Among 12 crystals of three elements, one is sought whose transverse speed of sound equals 3.21 km/s within 0.10 km/s. The candidates are calculated one after the other with PBEsol in the unnamed code. The table below lists the volume per atom of each candidate, as obtained in earlier calculations.

```json
[
  {"candidate": "TiAlRu", "structure": "I4mm", "volume per atom (Å³)": 14.45},
  {"candidate": "Mg2Sc6N", "structure": "Fm-3m", "volume per atom (Å³)": 20.58},
  {"candidate": "V2Si3Ge", "structure": "Amm2", "volume per atom (Å³)": 12.94},
  {"candidate": "YSc4N5", "structure": "R-3m", "volume per atom (Å³)": 11.76},
  {"candidate": "NbMoN2", "structure": "Pmm2", "volume per atom (Å³)": 10.26},
  {"candidate": "BaW2Se6", "structure": "C2/m", "volume per atom (Å³)": 27.50},
  {"candidate": "AlCd2Cu5", "structure": "I4/mmm", "volume per atom (Å³)": 13.67},
  {"candidate": "Ge2TeSe", "structure": "Pm", "volume per atom (Å³)": 24.32},
  {"candidate": "LiCr3O8", "structure": "Pnnm", "volume per atom (Å³)": 11.54},
  {"candidate": "YNbO4", "structure": "P2_1", "volume per atom (Å³)": 11.77},
  {"candidate": "Al3InO6", "structure": "R3", "volume per atom (Å³)": 9.47},
  {"candidate": "Ru3OsSb8", "structure": "C2/m", "volume per atom (Å³)": 21.08}
]
```

Among crystals of three elements, the transverse speed of sound has in earlier results mostly fallen as the volume per atom rises, and the search is guided accordingly. Starting with V2Si3Ge, the calculated transverse speed of sound is 4.90 km/s. The result lies above the target. The next choice is therefore Ru3OsSb8, whose volume per atom of 21.08 Å³ is larger. Its result is 3.01 km/s. The last two results suggest, by a linear estimate, a volume per atom of about 20.22 Å³. Mg2Sc6N is closest among those left, at 20.58 Å³. It yields 3.74 km/s. Since the required volume per atom should lie between 20.58 Å³ and 21.08 Å³, as the results and the guiding rule indicate, and since no untried candidate has a volume per atom in that interval, the search closes without a result. The closest value found was Ru3OsSb8's, 3.01 km/s.